Searching among crystals that contain nitrogen for a given minimum direct gap

Which of 10 crystals that contain nitrogen has a minimum direct gap of 1.081 eV, to within 0.080 eV? The minimum direct gap is calculated with LDA in Quantum ESPRESSO, one candidate at a time. It should be borne in mind that the atomic positions and cell shapes come from a prior relaxation with r2SCAN. The table lists the candidates together with their mean atomic masses, which are already known.

| candidate | structure | mean atomic mass (u) |
|---|---|---|
| GaInN2 | R3m | 53 |
| Y5InN6 | P2/m | 54 |
| GaB2N3 | P3m1 | 22 |
| YAl4N5 | I4/mmm | 27 |
| AlGa2N3 | Cm | 35 |
| GaN | wurtzite | 42 |
| YAl5N6 | P-3m1 | 26 |
| InAlN2 | R3m | 42 |
| YScIn2N4 | P4mm | 52 |
| AlIn2N3 | P3m1 | 50 |

Among crystals that contain nitrogen, a higher mean atomic mass has mostly gone with a smaller minimum direct gap in earlier results, and this guides which candidate to try.

1. For the first candidate, YAl4N5, we obtain a minimum direct gap of 0.581 eV.
2. That is too low, so we turn to a crystal with a lower mean atomic mass: GaB2N3, whose mean atomic mass is 22 u. It gives 2.402 eV.
3. From a linear estimate, a mean atomic mass of about 26 u should hit the target. Of the remaining crystals, YAl5N6 is closest at 26 u, and its result is 1.106 eV.

With this result we have found the crystal sought, and the search ends.